**Finding a crystal with a chosen band gap among crystals of four elements**

One at a time, candidates from 9 crystals of four elements are calculated with LDA in SIESTA, until one shows a band gap of 2.30 eV within 0.10 eV. The crystal structures had been relaxed with r2SCAN before these calculations. The mean atomic mass of each candidate is already known and is listed below:

| candidate | structure | mean atomic mass (u) |
|---|---|---|
| ZnAg2SnS4 | I-4 | 66 |
| K2TaNbO6 | Fm-3m | 45 |
| MgHfAl2O6 | R32 | 35 |
| ZrHf2MoO8 | P-42m | 56 |
| Sr2HfSnO6 | Fm-3m | 57 |
| TaNb3Bi2As2 | Cm | 128 |
| Zr2SiGeO8 | Cmm2 | 34 |
| Sr2Ti3PbO9 | P4/mmm | 45 |
| LiTi2BiO6 | R3 | 41 |

The choice is guided by a trend seen in earlier results for crystals of four elements: those with a higher mean atomic mass mostly show a smaller band gap.

For the first candidate, K2TaNbO6, the result is 1.64 eV. Since the value is too low, the search turns to a lower mean atomic mass, choosing Zr2SiGeO8 (34 u). It gives 2.30 eV. This is the crystal the search was looking for, found after two runs.